The target here is a mean nearest-neighbour distance of 2.301 Å for Co2Ni2SiGe (P3m1), accepted within 0.001 Å. Runs at different values of the pressure are calculated with PBEsol in VASP until one meets it. Only the settings 0, 2.5, 5 and 7.5 GPa can be computed.

The search starts at 0 GPa, where the result is 2.316 Å.
Because pressure usually brings the atoms closer together, and the value so far is too high, the workflow moves to 2.5 GPa. This run gives 2.308 Å.
The last two results define a straight line that reaches the target at about 4.7 GPa. Since the closest setting available is 5 GPa, the next run uses it and gives 2.301 Å.
This value matches 2.301 Å within the tolerance, which ends the search.